Which of 14 crystals that contain molybdenum has a formation energy of -0.51 eV/atom, within 0.03 eV/atom? To find out, I calculated the formation energy for one candidate at a time. I used r2SCAN+D3(BJ) in GPAW.

The table below lists the mean nearest-neighbour distance of each candidate. These values come from earlier calculations.

```
candidate           mean nearest-neighbour distance (Å)
MoTeSe (C2/m)                                      2.59
TaW2MoS8 (P3m1)                                    2.42
WMoSe2S2 (P-6m2)                                   2.47
MoSnS4 (P-6m2)                                     2.50
TiMoS4 (P-6m2)                                     2.41
ZrMoS4 (Cm)                                        2.45
CdMoTeO6 (P-42_1m)                                 1.85
MoSnS4 (Cm)                                        2.45
NbW2MoSe8 (Pmm2)                                   2.53
NbW2MoS8 (P3m1)                                    2.42
ReMoSe4 (Cm)                                       2.50
Ta3MoSeS7 (P3m1)                                   2.46
Mo4TeSe3S4 (Pm)                                    2.46
TaMoSeS3 (P3m1)                                    2.45
```

We use a trend to guide the search. For crystals that contain molybdenum, earlier results link a larger mean nearest-neighbour distance to a higher formation energy in most cases.

The first candidate is MoSnS4 (P-6m2). Its formation energy comes out as -0.58 eV/atom. The last result is below the target. So I looked for a larger mean nearest-neighbour distance. NbW2MoSe8 has a mean nearest-neighbour distance of 2.53 Å and gives -0.75 eV/atom. The result for NbW2MoSe8 moved away from the target, against the rule of thumb. So the mean nearest-neighbour distance is not all that counts. The search continues. Since the value is too low, the search moves to a larger mean nearest-neighbour distance. The next candidate is MoTeSe, with 2.59 Å. It gives -0.53 eV/atom. This crystal meets the target. No further candidates need to be checked.